The aim is to identify, among 10 crystals that contain antimony, a crystal with a volume per atom of 15.83 Å³ within 0.60 Å³, calculating the volume per atom of one candidate after another with LDA in VASP 6.6.1.

The candidates are listed below together with their known mean atomic mass.

```
candidate           mean atomic mass (u)
Li2AgSb (Heusler)                     61
Ga2SbP (R3m)                          73
Ga3In2Sb2As3 (R3m)                    91
Mn2Co4SiSb (R-3m)                     62
Ba2SbAsS6 (Fm-3m)                     66
SrMg2Sb2 (P-3m1)                      76
Ga6Sb2As3P (Pmm2)                     76
GeSb (NiAs type)                      97
Al2In2Sb3P (R3m)                      85
Ba2TaSbO6 (Fm-3m)                     67
```

For crystals that contain antimony, earlier calculations indicate that where the mean atomic mass is higher, the volume per atom is mostly larger as well. This trend steers the search. The crystal Ba2SbAsS6 comes first, and its volume per atom turns out to be 23.62 Å³. As the result is too high, the search moves to a lower mean atomic mass and takes Li2AgSb (61 u), which comes out at 16.15 Å³. The result lies within the allowed deviation from the target, and this crystal ends the search.